### Which of the films with (10-10) faces meets a target surface energy

The task is to find which of 16 films with (10-10) faces has a surface energy of 2.75 J/m², to within 0.10 J/m². Calculations with r2SCAN in VASP give the surface energy of one candidate at a time. The table below collects the mean nearest-neighbour distance of every candidate, taken from earlier calculations.

<table>
<tr><th>candidate</th><th>crystal structure</th><th>film</th><th>mean nearest-neighbour distance (Å)</th></tr>
<tr><td>RhB(10-10)</td><td>NiAs type</td><td>11.6 Å</td><td>2.09</td></tr>
<tr><td>Cu3AuSn4(10-10)</td><td>P-3m1</td><td>3.6 Å</td><td>2.59</td></tr>
<tr><td>AlP(10-10)</td><td>NiAs type</td><td>9.3 Å</td><td>2.48</td></tr>
<tr><td>NbN(10-10)</td><td>NiAs type</td><td>10.2 Å</td><td>2.17</td></tr>
<tr><td>Mg2Pb(10-10)</td><td>CdI2 type</td><td>5.9 Å</td><td>2.96</td></tr>
<tr><td>Al2GaB3N6(10-10)</td><td>P31m</td><td>4.3 Å</td><td>1.57</td></tr>
<tr><td>IrRu(10-10)</td><td>P-3m1</td><td>7.0 Å</td><td>2.60</td></tr>
<tr><td>ZrAlNi(10-10)</td><td>P-62m</td><td>11.8 Å</td><td>2.54</td></tr>
<tr><td>RhPb(10-10)</td><td>P6/mmm</td><td>6.5 Å</td><td>2.73</td></tr>
<tr><td>Mg2Cu3Si(10-10)</td><td>P6_3/mmc</td><td>4.3 Å</td><td>2.52</td></tr>
<tr><td>AlGa5N6(10-10)</td><td>P31m</td><td>9.5 Å</td><td>1.89</td></tr>
<tr><td>KAgBr2(10-10)</td><td>P-3m1</td><td>7.3 Å</td><td>2.93</td></tr>
<tr><td>CdTe(10-10)</td><td>wurtzite</td><td>7.9 Å</td><td>2.77</td></tr>
<tr><td>Pb(10-10)</td><td>hcp</td><td>14.9 Å</td><td>3.36</td></tr>
<tr><td>KAlMo2O8(10-10)</td><td>P-3m1</td><td>4.9 Å</td><td>1.80</td></tr>
<tr><td>HfTiN2(10-10)</td><td>P-3m1</td><td>6.2 Å</td><td>2.03</td></tr>
</table>

Earlier results indicate that, within films with (10-10) faces, the surface energy is mostly lower where the mean nearest-neighbour distance is larger. This trend guides the selection.

A calculation for Pb(10-10), the first candidate, yields 0.29 J/m².

The value lies below the target, and RhB(10-10), with a smaller mean nearest-neighbour distance of 2.09 Å, comes next. The calculation yields 2.54 J/m².

The last two results, joined by a straight line, reach the target at a mean nearest-neighbour distance of about 1.97 Å. Next comes HfTiN2(10-10), the closest left at 2.03 Å, which gives 2.72 J/m².

This crystal fits the target of 2.75 J/m², and the search concludes after three runs in total.